Which pressure gives WPb3O6 (Fm-3m) the minimum direct gap I want

To find the pressure at which the minimum direct gap of WPb3O6 (Fm-3m) comes to 0.7 eV, give or take 0.1 eV, I did a series of HSE03 runs in VASP. Before these calculations, the structures had been relaxed with r2SCAN. I have 0, 1.5, 3 and 6 GPa to choose from when setting up runs, and nothing in between.

Starting at 0 GPa, I get 1.1 eV.

Since the starting setting was already an extreme one and the result was too high, I could only move in one direction. The next run, with 3 GPa, gives 0.9 eV.

By a straight line through the two latest results the target lies at about 6.0 GPa. At 6 GPa, the closest available, I get 0.7 eV.

This meets the target of 0.7 eV within the tolerance, and I stopped after three runs.

Below is the full list of runs, in the same order as I carried them out.

```
pressure (GPa)  minimum direct gap (eV)
0                                   1.1
3                                   0.9
6                                   0.7
```